Which of 12 films that contain gallium has an electron affinity of 4.5 eV, within 0.1 eV? The electron affinity is calculated with HSE06 in VASP 6.6.1, one candidate at a time. The crystal structures used here had previously been relaxed with PBE. For each candidate, the band gap is already known from previous calculations:

| candidate | crystal structure | film | band gap (eV) |
|---|---|---|---|
| GaAlAs2(100) | Pmn2_1 | 8.1 Å | 2.2 |
| Ga3Sb2As(100) | Imm2 | 8.6 Å | 1.4 |
| AlGaInAs3(100) | Imm2 | 6.2 Å | 0.9 |
| Ga3SbP2(010) | Imm2 | 12.2 Å | 1.1 |
| Ga2InSbAs2(11-20) | P3m1 | 10.7 Å | 1.3 |
| Ga2In2SbAsN2(11-20) | – | 7 Å, Sb at the surface | 0.5 |
| GaIn2SbP2(11-20) | P3m1 | 6.4 Å | 1.1 |
| Al2GaSb3(11-20) | P3m1 | 8.8 Å | 1.4 |
| Al2Ga2InAs5(010) | Cm | 4.1 Å | 2.4 |
| AlGa2SbAs2(11-20) | P3m1 | 6.3 Å | 0.9 |
| AlGaPN(11-20) | P3m1 | 8.9 Å | 1.4 |
| AlGa2SbP2(11-20) | P3m1 | 8.1 Å | 1.6 |

Earlier results for films that contain gallium show that those with a larger band gap mostly have a smaller electron affinity, and this guides the choice among the candidates. For AlGaPN(11-20), the first crystal examined, the result is 4.2 eV. Since the value is too low, the next candidate should have a smaller band gap. AlGaInAs3(100), with 0.9 eV, gives 4.6 eV. This crystal fulfils the requirement, and no further candidates need to be examined.